Among 16 crystals of space group Cm, we seek one whose Debye temperature is 622.15 K within 20.00 K, calculating candidates one by one with PET-OMAD-S in UPET.

For each candidate, the mean atomic mass is available beforehand, as shown below.

| candidate | mean atomic mass (u) |
|---|---|
| Y2Sc3InN6 | 43 |
| InAlN2 | 42 |
| Zn3CdSe4 | 78 |
| GaB4As5 | 49 |
| AlGa2In3N6 | 50 |
| Si8Ge3C | 38 |
| Y3Sc2Al3N8 | 34 |
| Zn6Se5S | 68 |
| Al3Ga3InN7 | 36 |
| Mg3ZnSe4 | 57 |
| Al5InSb5As | 78 |
| Al2Ga3InN6 | 38 |
| InB2Bi2As | 105 |
| Ca2Mg3CdSb4 | 75 |
| WMoAs2P2 | 82 |
| Mg5TeSe2S2 | 47 |

Earlier results for crystals of space group Cm show that those with a higher mean atomic mass mostly have a lower Debye temperature, and this guides the choice of candidate.

For GaB4As5, the first crystal calculated, the Debye temperature is 528.44 K. This is too low, so a crystal with a lower mean atomic mass is taken next: Al3Ga3InN7, whose mean atomic mass is 36 u. It gives 622.00 K. This crystal therefore meets the requirement, and the search is complete.